The task is to find, among 10 crystals of space group Pm, a crystal whose estimated Vickers hardness is 6.59 GPa within 0.30 GPa. Each candidate is calculated in turn with PET-OMat-S+D3(BJ), using UPET.

We begin with the formation energy of each candidate, known from previous calculations and set out below.

| candidate | formation energy (eV/atom) |
|---|---|
| In4SbAsP2 | -0.10 |
| Si2Ge3SnN8 | -0.42 |
| Si5SnN8 | -0.95 |
| Al2In2SbAsP2 | -0.21 |
| AlGaInSb2As | -0.09 |
| Ga4SbAsP2 | -0.24 |
| Al4SbAsP2 | -0.35 |
| AlGaInSb3 | -0.05 |
| Ga2In2Sb2AsP | -0.10 |
| SiGeSnN4 | -0.32 |

Among crystals of space group Pm, a higher formation energy has mostly gone with a lower estimated Vickers hardness in earlier results, and this guides which candidate to try. The first candidate is AlGaInSb3, whose estimated Vickers hardness comes out at 3.60 GPa. The target has not been reached, and so the next choice is SiGeSnN4, with a lower formation energy (-0.32 eV/atom). This gives 9.46 GPa. The straight line through the last pair of results reaches the target at a formation energy of about -0.19 eV/atom. We therefore take Al2In2SbAsP2, whose formation energy is -0.21 eV/atom, and find 4.57 GPa. Drawing a straight line through the two most recent results, we expect the target near a formation energy of -0.26 eV/atom. The closest remaining candidate is Ga4SbAsP2, at -0.24 eV/atom, which yields 5.82 GPa. The search closes without a result. Both the rule used to choose candidates and the values computed so far point to a formation energy in the interval from -0.32 eV/atom to -0.24 eV/atom, and no candidate left untested lies in it. Of the crystals examined, Ga4SbAsP2 came closest, at 5.82 GPa.